Task: among 11 crystals that contain selenium, identify one whose mean nearest-neighbour distance is 2.6331 Å to within 0.0300 Å. The mean nearest-neighbour distance is obtained with LDA calculations in VASP 6.6.1, one crystal at a time. The table gives the known mean atomic mass of each candidate.

<table>
<tr><th>candidate</th><th>mean atomic mass (u)</th></tr>
<tr><td>Cd4Se3S (P4/mmm)</td><td>89.8</td></tr>
<tr><td>GaCuSe2 (I4_1/amd)</td><td>72.8</td></tr>
<tr><td>CsRb3WSeO6 (P3)</td><td>62.3</td></tr>
<tr><td>ZrHf2Se2S4 (C2/m)</td><td>81.6</td></tr>
<tr><td>Li4Fe4TeSe3S4 (P3m1)</td><td>46.5</td></tr>
<tr><td>Zr3HfSe8 (P-43m)</td><td>90.3</td></tr>
<tr><td>Li2NbOsSe6 (R3)</td><td>77.1</td></tr>
<tr><td>CaMgSe2 (C2/m)</td><td>55.6</td></tr>
<tr><td>BiSb3Se6 (R3m)</td><td>104.8</td></tr>
<tr><td>Hg3Sn2TeSe4 (I4mm)</td><td>128.3</td></tr>
<tr><td>Sn3Se2S4 (P3m1)</td><td>71.4</td></tr>
</table>

We are guided by earlier results for crystals that contain selenium: where the mean atomic mass is higher, the mean nearest-neighbour distance is mostly larger as well.

First, GaCuSe2: 2.5722 Å. Too low, so Li2NbOsSe6 is tried next, with its higher mean atomic mass of 77.1 u. Result: 2.4625 Å. Li2NbOsSe6 does not follow the rule of thumb: its result lies further from the target. Other factors besides the mean atomic mass matter, and we continue. Since the value falls short of the target, we choose a higher mean atomic mass: Zr3HfSe8 (90.3 u), which gives 2.6406 Å. This crystal therefore meets the requirement, which ends the search.